Searching crystals of three elements for a wanted minimum direct gap

The search runs over 14 crystals of three elements. The target minimum direct gap is 1.462 eV, within 0.200 eV. One candidate at a time gets an r2SCAN calculation in VASP.

Here is the formation energy of each candidate. We know these from earlier calculations.

```
candidate         formation energy (eV/atom)
In3BiS6 (P2_1/m)                     -0.6568
VTl3Se4 (I-43m)                      -0.6596
CaSO4 (I4_1/a)                       -2.3881
Ba3SeO2 (P-3m1)                      -2.5562
CaWO4 (I4_1/a)                       -2.8742
Zr3HfO8 (Pmm2)                       -3.8013
K4HgP2 (R-3m)                        -0.4863
Li4CdP2 (R-3m)                       -0.6385
K2SnCl6 (P4/mnc)                     -1.7051
SrGa2Te4 (Cccm)                      -0.8914
Ca2SnO4 (Pbam)                       -2.7603
GaTlTe2 (I4/mcm)                     -0.4569
GaSnBr5 (Immm)                       -0.8190
KAuS (Cmcm)                          -0.8895
```

Here is a rule of thumb for crystals of three elements. When the formation energy is higher, the minimum direct gap is mostly smaller. Earlier results support this, and we use it to choose.

1. The first candidate is CaWO4. Its minimum direct gap comes out at 4.488 eV.
2. Above target. We go to KAuS, with its higher formation energy of -0.8895 eV/atom, and get 2.643 eV.
3. Too high. We move to K4HgP2, whose formation energy is higher at -0.4863 eV/atom. That gives 1.369 eV.

That is close enough to the target. This crystal is the one, and it took three runs to find.